The question is at which biaxial strain in the (100) plane the maximum zone-centre phonon frequency without LO shift of TaNbV2O10 (Pm) reaches 944 cm⁻¹, within 4 cm⁻¹. It is answered by PBEsol calculations in the unnamed code. Runs can be performed at the following settings only: -2.4, -1.2, 0, +1.2 and +2.4 %.

A starting run at +1.2 % yields 950 cm⁻¹.

The result is too high, and the direction cannot be told from a single run. At -1.2 %, 1002 cm⁻¹ is then found.

Since the last step was in the wrong direction, the next run is made at +2.4 %, where 941 cm⁻¹ is found.

This result is accepted, as it falls within the tolerance of the target. The search required three runs.

Between the runs, interpolation gives about +2.00 % for exactly 944 cm⁻¹.